Here we search for the strain along [0001] under uniaxial stress that gives Si11Ge3 (R3m) a transverse strain of -0.27 %, within 0.03 %. Each run is a calculation with SevenNet-l3i5 in SevenNet. The available settings are -1, -0.5, +0.5 and +1 %, and runs can only be done at these values.

We start at -0.5 % and get 0.12 %. Our result is too high, so we need to move the setting. We know that a crystal that is stretched in one direction usually shrinks across it. That points us to +1 %, which gives -0.25 %. Good, that lies within the tolerance of the target value. The search ends here.